Which of 10 crystals that contain ruthenium has a density of 9.067 g/cm³, within 0.200 g/cm³? We calculate the density one candidate at a time with LDA in VASP 6.6.1. The table below lists the mean atomic mass of each candidate, which is already known.

| candidate | mean atomic mass (u) |
|---|---|
| ZrRuPb2O6 (Pmm2) | 70 |
| Ba2TaRuO6 (Fm-3m) | 65 |
| NbCuPtRu (P4mm) | 113 |
| TiTaRu2 (P4/mmm) | 108 |
| ScZrNi3Ru3 (P-4m2) | 77 |
| Al2RhRu (P4/mmm) | 64 |
| Ru3WN4 (P-3m1) | 68 |
| RuAsO3 (R3m) | 45 |
| CoIrRu (P3m1) | 117 |
| AgRu (P4/mmm) | 104 |

The choice follows a trend from earlier results for crystals that contain ruthenium: where the mean atomic mass is higher, the density is mostly higher.

First we calculate ScZrNi3Ru3 and obtain 9.589 g/cm³. We are above the target and move to a lower mean atomic mass: ZrRuPb2O6, at 70 u, yields 8.997 g/cm³. This is the crystal in question, and the search ends after two runs.